## Matching a desired band gap within a set of crystals that contain lutetium

This search goes through 11 crystals that contain lutetium to find one with a band gap of 4.421 eV within 0.100 eV. The calculations use PBEsol in FLEUR, one crystal at a time.

The mean atomic mass of each candidate is already known and is listed in the following table.

| candidate | mean atomic mass (u) |
|---|---|
| LuGaO3 (R3m) | 58.54 |
| Lu2ScAlO6 (R3) | 51.79 |
| LuVAg (I4mm) | 111.26 |
| LuBi2 (Cmce) | 197.64 |
| LuAgO2 (R-3m) | 78.71 |
| LaLu3S4 (Pm-3m) | 99.01 |
| LuNi2B2C (I4/mmm) | 54.33 |
| LuAl2BiO6 (Fm-3m) | 53.39 |
| K2LuAgI6 (Fm-3m) | 112.24 |
| LuSbO3 (R-3) | 68.95 |
| CsLuS2 (P6_3/mmc) | 93.00 |

Among crystals that contain lutetium, a higher mean atomic mass has mostly gone together with a smaller band gap in earlier results. The search uses this as a guide.

Starting with LuBi2, we obtain a band gap of 0.000 eV.

To bring the value up, we go to a lower mean atomic mass. The candidate LuSbO3, at 68.95 u, gives 2.785 eV.

That is below the target, so we choose Lu2ScAlO6, whose mean atomic mass of 51.79 u is lower. It gives 4.402 eV.

This is the crystal that was looked for, so the search ends here.